**Finding the biaxial strain in the (001) plane that gives BN (zinc blende) a chosen band gap**

We want to find the biaxial strain in the (001) plane at which BN (zinc blende) has a band gap of 4.186 eV, with a tolerance of 0.010 eV. To do this, we run PBE calculations in Quantum ESPRESSO at several settings. Runs were not possible at arbitrary settings. We could use -2.4, -1.6, -0.8 and 0 % and no others.

At 0 %, the starting point, the calculation yields 4.466 eV. With the starting setting at one extreme and its result too high, the remaining options all lay in one direction. Following that direction, -0.8 % was run next and gave 4.376 eV.

Assuming the result changes linearly through the last two runs, the target lies at about -2.49 %. Using the nearest possible setting, -2.4 %, we obtain 4.187 eV. That is close enough to the target of 4.186 eV, and no further runs were needed. In total the search took three runs.